**Tuning the density of KLaHfSnO6 (P4mm) by biaxial strain in the (001) plane**

We searched for the biaxial strain in the (001) plane that brought the density of KLaHfSnO6 (P4mm) to 6.53 g/cm³, to within 0.02 g/cm³, using MACE-MPA-0 calculations in MACE 0.3.16. Only a fixed set of settings was available for the simulations: 0, +1.2, +2.4 and +3.6 %.

The first run, at +3.6 %, gave 6.48 g/cm³. The value so far was too low. Since stretching a crystal usually lowers its density, the next run used +2.4 %, which gave 6.60 g/cm³. Neither of the two neighbouring settings, +2.4 % and +3.6 %, gave a result within the tolerance, even though 6.53 g/cm³ lay between their values. The best of them was +3.6 %, with 6.48 g/cm³. A straight line between the two results met the target at roughly +3.1 %.